A volume per atom of 35.90 Å³, within 0.02 Å³, is targeted for HgTe (zinc blende) by varying the biaxial strain in the plane normal to [001]. All runs were made in the unnamed code with r2SCAN. It should be kept in mind that calculations are possible at 0, +0.5, +1.5 and +2 % and at no other settings.

At 0 %, a value of 35.49 Å³ is obtained. The value so far is too low. Since stretching a crystal usually gives it more volume, the next run uses +0.5 %, which gives 35.60 Å³.

A linear estimate from the last two runs puts the target at about +1.86 %. The closest setting available, +2 %, was used and gives 35.89 Å³. The target of 35.90 Å³ is thus met within tolerance, and the search stops here.